Here we search for the pressure that gives InCuSe2 (I-42d) a maximum zone-centre phonon frequency without LO shift of 199.8 cm⁻¹, with a tolerance of 0.6 cm⁻¹, by running PBE calculations in the unnamed plane-wave code. Runs are available at 0, 0.5, 1 and 2 GPa and at no other settings.

The first run, at 0 GPa, gives 196.9 cm⁻¹. The value from the first run, made at the end of the range, is too low. The remaining settings all lie on one side, so 1 GPa comes next. It yields 203.2 cm⁻¹. A straight line through the last two runs reaches the target at about 0.46 GPa. The nearest available setting is 0.5 GPa, which gives 200.1 cm⁻¹. This result is close enough to the target, so the search stops after three runs.